## Target transverse speed of sound among crystals that contain lanthanum

Among 17 crystals that contain lanthanum, we search for one with a transverse speed of sound of 3.012 km/s, within 0.100 km/s. Candidates are calculated one at a time with PBEsol in VASP 6.6.1. Each candidate's volume per atom, as obtained in earlier calculations, is given in the table.

| candidate | volume per atom (Å³) |
|---|---|
| LaAlHg2 (Heusler) | 23.6 |
| LaIr2Si2 (I4/mmm) | 17.2 |
| LaCu2 (P6/mmm) | 19.8 |
| NaLi2LaP2 (P-3m1) | 18.6 |
| LaScAs2 (P4/mmm) | 24.6 |
| La4SbP3 (Pm-3m) | 28.5 |
| LaAl2 (cubic Laves) | 21.8 |
| La2BrCl5 (Pm) | 26.5 |
| NaLaTi2O6 (P4/mmm) | 11.6 |
| LaScAl2O6 (Fm-3m) | 10.1 |
| La2SeO2 (P-3m1) | 20.1 |
| La2BiSb (P4/mmm) | 34.4 |
| LaLuV2O8 (I-4m2) | 13.7 |
| La3Sn (Cu3Au type) | 30.3 |
| LaAlO3 (R-3c) | 10.8 |
| LaPtBi (half-Heusler) | 26.9 |
| LaAl3Pd2 (P6/mmm) | 18.2 |

Earlier results for crystals that contain lanthanum show that those with a larger volume per atom mostly have a lower transverse speed of sound, which guides the choice. La3Sn comes first and gives 1.927 km/s. Too low, so we move to a smaller volume per atom: LaAlHg2, with 23.6 Å³, gives 0.846 km/s. With LaAlHg2, the result moved away from the target despite its volume per atom. The volume per atom is thus only a partial guide, and the search proceeds. To raise the result, LaScAl2O6 is chosen for its smaller volume per atom of 10.1 Å³. It gives 5.067 km/s. By a straight line through the two latest results, the target lies near a volume per atom of 16.7 Å³. LaIr2Si2, at 17.2 Å³, is nearest and gives 3.114 km/s. A linear estimate from the last two results gives a volume per atom of about 17.6 Å³. The closest remaining candidate, LaAl3Pd2 at 18.2 Å³, yields 2.965 km/s. The result meets the target of 3.012 km/s within tolerance, and the search ends with this crystal after five runs.